A target ionisation energy among films that contain sulfur

The task is to find, among 8 films that contain sulfur, one with an ionisation energy of 5.89 eV, give or take 0.04 eV. Each candidate is calculated in turn with PBE+D4 in VASP 6.6.1. The crystal structures were relaxed beforehand with PBE.

The band gap of every candidate is known from previous calculations. Here they are.

\begin{tabular}{lrrr}
\hline
candidate & crystal structure & film & band gap (eV) \\
\hline
LiAlS2(11-20) & R3m & 5.7 Å & 2.1 \\
Au2S3(010) & Fdd2 & 10.8 Å & 0.3 \\
Mg5TeSe3S(100) & Imm2 & 8.6 Å & 2.0 \\
Zn2CdSeS2(100) & Imm2 & 6.0 Å & 1.9 \\
Zn3Se2S(11-20) & P3m1 & 4.0 Å & 2.5 \\
Zn2CdHgS4(11-20) & P3m1 & 10.0 Å & 1.5 \\
CdS(11-20) & wurtzite & 8.4 Å & 1.8 \\
Cd2SeS(11-20) & R-3m & 7.9 Å & 0.3 \\
\hline
\end{tabular}

Among films that contain sulfur, a larger band gap usually goes with a higher ionisation energy. The search uses this as a guide. Starting with Au2S3(010), we get 5.19 eV. The result falls short. We turn to a crystal with a larger band gap: CdS(11-20), at 1.8 eV. Its result is 6.13 eV. By a linear estimate, the target sits at a band gap of about 1.4 eV. The best match left is Zn2CdHgS4(11-20), whose band gap is 1.5 eV. The calculation gives 5.87 eV. That result is close enough to the target of 5.89 eV. The search ends with this crystal.